The aim is the share of Zr replaced by Hf at which Zr3Ti5N4 (Amm2) has a maximum zone-centre vibration frequency of 575 cm⁻¹, to within 1 cm⁻¹. Calculations use PET-OMat-S in UPET. The available settings are 0, 33.3, 66.7 and 100 %. No other setting can be run.

First, 33.3 %: the run gives 578 cm⁻¹. The value is too high. One run gives no direction, so the next run is at 66.7 %, giving 585 cm⁻¹. The result moved off, so 0 % is tried on the other side, giving 575 cm⁻¹. That result is within the tolerance, and the search stops after three runs.